Target: a formation energy of −0.335 eV/atom, within 0.020 eV/atom, among 11 crystals that contain indium. Each candidate is calculated separately with PBE+D3(BJ) in GPAW 26.7.0. Values of the volume per atom from earlier calculations are given for each candidate in the table below.

| candidate | volume per atom (Å³) |
|---|---|
| In3SbP2 (P3m1) | 28.4 |
| InSbTe2Se (P2_1/m) | 29.0 |
| GaIn2As2P (P3m1) | 25.7 |
| Ga3In3Se4S2 (Cm) | 25.7 |
| GaInTeSe (P6_3mc) | 29.5 |
| Zn3In2Te6 (P3m1) | 30.5 |
| InS (P6_3/mmc) | 26.1 |
| TaInSe2S2 (Pm) | 23.3 |
| In4Te3S3 (Cm) | 26.9 |
| InSb3Te6 (Cm) | 30.9 |
| InSbSe3 (R3m) | 25.6 |

Earlier results for crystals that contain indium show that those with a larger volume per atom mostly have a higher formation energy. This guides the choice of candidates.

Starting with InSbSe3 gives −0.395 eV/atom.

Too low. Moving to a larger volume per atom, InS (26.1 Å³) is calculated next and gives −0.609 eV/atom.

With InS the result moved away from the target. The dependence on volume per atom is only approximate, and further candidates are tried. Since the result falls short of the target, the search turns to GaInTeSe, whose volume per atom is larger, at 29.5 Å³. Its result is −0.347 eV/atom.

With a deviation from −0.335 eV/atom inside the tolerance, this crystal is the one sought.